The question here concerns Si (diamond): for what biaxial strain in the (001) plane is its mean nearest-neighbour distance equal to 2.350 Å, within 0.002 Å? I address it with EDIP, as implemented in LAMMPS. The available data are limited to the settings -3.6, -2.4, -1.2 and 0 %.

At -3.6 %, the starting point, the result is 2.317 Å.

The search has so far produced a value that is too low. As stretching a crystal usually moves its atoms apart, the setting to try next is -1.2 %. Its result is 2.340 Å.

A straight line through the last two runs reaches the target at about -0.2 %. The nearest available setting is 0 %, and there I obtain 2.351 Å.

This meets the target of 2.350 Å within the tolerance, which concludes the search.